The aim here is to find the pressure at which Cs2AgBiCl6 (Fm-3m) has a mean nearest-neighbour distance of 2.7916 Å, within 0.0090 Å. The calculations use PBEsol in GPAW. Keep in mind that results exist only at 0, 1, 2 and 4 GPa.

The search begins at 0 GPa, with a result of 2.8712 Å.

The value so far is too high. Since pressure usually brings the atoms closer together, the next setting to try is 1 GPa, which gives 2.8375 Å.

Going by a straight line through the last two runs, the target should be at about 2.4 GPa. Running at the nearest setting, 2 GPa, gives 2.8093 Å.

Since the last step helped but not enough, we push on to 4 GPa, which gives 2.7635 Å.

Between the neighbouring settings 2 GPa and 4 GPa the result passes the target of 2.7916 Å, but both miss it by more than the tolerance. So no setting fits. The closest one is 2 GPa, with 2.8093 Å, and a straight line between the two results crosses the target at about 2.8 GPa.